# Adjusting pressure to obtain a given minimum direct gap for CsPt2Se3 (R-3m)

The question is at which pressure the minimum direct gap of CsPt2Se3 (R-3m) reaches 0.87 eV, within 0.01 eV. I answer it with PBE calculations in GPAW. The set of settings I can compute is fixed to 0, 2, 4 and 6 GPa, and no other setting can be checked.

At 0 GPa, the first calculation yields 1.03 eV. 2 GPa is my second choice: the first run sat at one end of the available settings and returned a value that was too high, so the remaining options all lie on one side. The run with 2 GPa gives 0.95 eV. From a straight line through the last two results, I expect the target near 4.0 GPa. At 4 GPa, the nearest setting I can use, the result is 0.88 eV. This is within the tolerance, so I stop here.

The table below lists all runs described above, in the order in which I made them.

| pressure (GPa) | minimum direct gap (eV) |
|---|---|
| 0 | 1.03 |
| 2 | 0.95 |
| 4 | 0.88 |